Task: find which of 11 crystals that contain sodium has an effective electron mass of 0.32 mₑ, within 0.01 mₑ. The effective electron mass is calculated for one candidate at a time with r2SCAN+rVV10 in VASP 6.6.1.

Earlier calculations give the following values of minimum direct gap for the candidates.

| candidate | minimum direct gap (eV) |
|---|---|
| NaCNO (Cm) | 5.19 |
| KNaTa2O6 (Amm2) | 2.84 |
| NaTlS2 (R-3m) | 1.21 |
| NaMgBO3 (C2/c) | 4.68 |
| NaCuI2 (R-3m) | 1.97 |
| NaTlSe2 (R-3m) | 0.59 |
| NaCuBr2 (R-3m) | 1.89 |
| NaLiTa2O6 (Amm2) | 3.38 |
| Na3SbO4 (P-43n) | 2.95 |
| NaScSn2O6 (P4/mmm) | 2.86 |
| NaCdF3 (cubic perovskite) | 5.21 |

Earlier results for crystals that contain sodium show that those with a larger minimum direct gap mostly have a larger effective electron mass. This guides the choice of candidates.

The first candidate is NaScSn2O6. Its effective electron mass comes out as 0.35 mₑ.

Above target. The next candidate, KNaTa2O6, has a smaller minimum direct gap of 2.84 eV and returns 0.42 mₑ.

KNaTa2O6 deviates from the expected trend: its value moved away from the target. Minimum direct gap alone does not determine the outcome. Continuing. Since the result is above target, NaTlS2 is chosen for its smaller minimum direct gap of 1.21 eV. It gives 0.40 mₑ.

This is too high, so a crystal with a smaller minimum direct gap is next: NaTlSe2, with 0.59 eV. It gives 0.32 mₑ.

That matches the target of 0.32 mₑ, so this crystal is the one sought. The search is complete after four runs.